This search covers 12 crystals of space group P3m1. The goal is a density of 4.8 g/cm³, within 0.1 g/cm³. Each candidate is calculated in turn with vdW-DF-C09 in SIESTA. Each candidate has a known mean atomic mass. These values are listed here.

| candidate | mean atomic mass (u) |
|---|---|
| AlGaIn2Te4 | 104.6 |
| InBN2 | 38.4 |
| VWTe2S2 | 92.4 |
| Ga6AsP5 | 54.0 |
| ScGe2SbS5 | 52.5 |
| Si3C | 24.1 |
| Ga2In4Sb5As | 106.9 |
| CdSnSb2 | 118.7 |
| Cu2BrCl | 60.6 |
| GaIn7TeSe7 | 97.1 |
| MgZnO2 | 30.4 |
| SrGaGeH | 57.7 |

Candidates are chosen with one trend in mind. In earlier results for crystals of space group P3m1, those with a higher mean atomic mass mostly show a higher density. For Si3C, the first candidate, the density is 2.7 g/cm³. This lies below the target. Next is VWTe2S2, whose mean atomic mass is higher, at 92.4 u. Its result is 7.4 g/cm³. A straight line through the last two results puts the target at a mean atomic mass of about 54.6 u. Of the crystals left, Ga6AsP5 comes nearest, with 54.0 u. It gives 4.2 g/cm³. The last two results, joined by a straight line, suggest a mean atomic mass of about 61.2 u. Cu2BrCl is nearest among those left, at 60.6 u. It gives 4.8 g/cm³. The search is complete after four runs. This crystal meets the target.